For KSrZrNbO6 (P4/nmm), the volume per atom should reach 13.6 Å³, within 0.1 Å³. The biaxial strain in the (001) plane needed is found with r2SCAN in VASP 6.6.1. The choice is limited to 0, +0.75, +1.5 and +2.25 %, since runs are possible only there.

The first run, at +1.5 %, gives 13.9 Å³. The value so far is too high. Since stretching a crystal usually gives it more volume, the next setting is +0.75 %, which gives 13.8 Å³. Continuing in the same direction, a run at 0 % gives 13.6 Å³. This meets the target of 13.6 Å³ within the tolerance after three runs.